It was to be determined at which volume per atom the pressure of BiTe (rock salt) comes to 2.3 GPa within 0.2 GPa. Calculations were performed with VASP 6.6.1 at the PBE+D4 level. Runs are available at 31.668, 32.329, 32.99 and 33.648 Å³ only.

At 32.329 Å³, a value of 1.0 GPa was obtained in the first run. So far the result is too low. It is known that a smaller volume means a higher pressure. Accordingly, 31.668 Å³ is chosen as the next setting, and 2.2 GPa is obtained. With 2.2 GPa at 31.668 Å³, the target of 2.3 GPa is met. The search required two runs.